Among 10 films that contain selenium, I looked for one with an electron affinity of 3.454 eV to within 0.060 eV, running HSE06@PBE in GPAW 26.7.0 on one candidate after the other. These runs start from structures that had already been relaxed with PBEsol.

Earlier calculations give the band gap for every candidate, listed below.

```
candidate          crystal structure                    film  band gap (eV)
GeSnSeS(110)                  Pmc2_1                  14.6 Å          1.300
Zn5Te4Se(100)                    I-4                  18.9 Å          2.014
Ge2PbSe3(001)                      –  9 Å, Ge at the surface          1.085
ZnCdTeSe(11-20)                 P3m1                   4.3 Å          3.216
SnSeS(110)                      Imma                  13.3 Å          1.214
MgCdSeS(11-20)                  P3m1                  16.7 Å          2.968
MgSe(110)                zinc blende                  10.5 Å          3.656
CdPbSeS(11-20)                   R3m                   4.1 Å          2.587
YHSe(11-20)                    P-6m2                   7.6 Å          2.545
Ge2SnTe2Se(11-20)               P3m1                   8.4 Å          0.859
```

Among films that contain selenium, a larger band gap has mostly gone with a smaller electron affinity in earlier results, so the next candidate is chosen accordingly.

Starting with GeSnSeS(110), the calculated electron affinity is 3.743 eV. That is too high, so the next pick has a larger band gap: Zn5Te4Se(100), with 2.014 eV. It gives 3.732 eV. Too high. The next candidate is YHSe(11-20), whose band gap is larger at 2.545 eV, and it gives 2.883 eV. After three runs, the search ends without a match. Going by the results so far and the rule that guided the search, the crystal we want should have a band gap between 2.014 eV and 2.545 eV, but none of the untried candidates falls in that window. The closest result was that of Zn5Te4Se(100), at 3.732 eV.